The goal is to find the thickness of a film with (110) faces that gives RuO2 (rutile) a density of states near the Fermi level of 0.37 states/eV per atom, within 0.01 states/eV per atom. Calculations with HSEsol in the unnamed code are used for this. The crystal structures had been relaxed with r2SCAN before these calculations. Results can be computed for 6.3, 9.5, 12.6 and 15.8 Å, but not for any other setting.

The first run, at 12.6 Å, gives 0.41 states/eV per atom.

The result is above the target. With only one run, the direction is not yet known. A second run at 15.8 Å gives 0.37 states/eV per atom.

The result matches 0.37 states/eV per atom within the tolerance. So the search stops after two runs.